Which of 11 films with (001) faces reaches an electron affinity of 1.08 eV, within 0.20 eV, is settled by calculation. With HSE06@PBE in GPAW 26.7.0, the candidates are treated one at a time. A word on the structures: they were relaxed with r2SCAN before the calculations reported here. For each candidate, the band gap is already known from previous calculations, and the table below gathers them.

| candidate | crystal structure | film | band gap (eV) |
|---|---|---|---|
| RbCl(001) | rock salt | 6.7 Å | 5.96 |
| NaBF4(001) | Cmcm | 6.9 Å | 9.97 |
| SnO2(001) | Pbcn | 5.2 Å | 2.43 |
| ZrGeO4(001) | I4_1/a | 5.3 Å | 5.58 |
| CaMoO4(001) | I4_1/a | 8.5 Å | 5.24 |
| Ag2CO3(001) | P2_1/m | 9.8 Å | 2.41 |
| RbF(001) | rock salt | 11.5 Å | 6.79 |
| Si(001) | diamond | 5.4 Å, H-capped | 2.73 |
| GeO2(001) | P4_12_12 | 12.6 Å | 4.05 |
| Na3SbS4(001) | I-43m | 14.2 Å | 3.14 |
| BaO2(001) | I4/mmm | 13.5 Å | 4.05 |

In earlier results for films with (001) faces, the crystals whose band gap is larger mostly have an electron affinity that is smaller. This trend guides the choice. First we calculate GeO2(001), which gives 5.34 eV. This is too high, so the next candidate should have a larger band gap: NaBF4(001), with a band gap of 9.97 eV. It gives 1.13 eV. The result meets the target of 1.08 eV within the tolerance, and this crystal is the one sought.